At which biaxial strain in the (100) plane does the minimum direct gap of RbYCdN2 (P222) reach 0.428 eV, within 0.005 eV? I answer this with PBEsol calculations in VASP. Calculations can be run at -2.4, -1.2, 0, +1.2 and +2.4 %, but not at values in between or beyond these.

I start at 0 %, which gives 0.373 eV. This is too low. To learn which way to move, I run a second point at -2.4 %, which gives 0.438 eV.

The target is between what -2.4 % and 0 % gave, so I go to -1.2 % in between and get 0.415 eV. This search found no setting within the tolerance. The target, 0.428 eV, lies between the results of the neighbours -2.4 % and -1.2 %. I keep -2.4 % as the closest, with 0.438 eV, and a linear estimate between the two gives about -1.9 %.

All runs described so far are summarized below, listed in the order they were made.

```
strain (%)  minimum direct gap (eV)
0                             0.373
-2.4                          0.438
-1.2                          0.415
```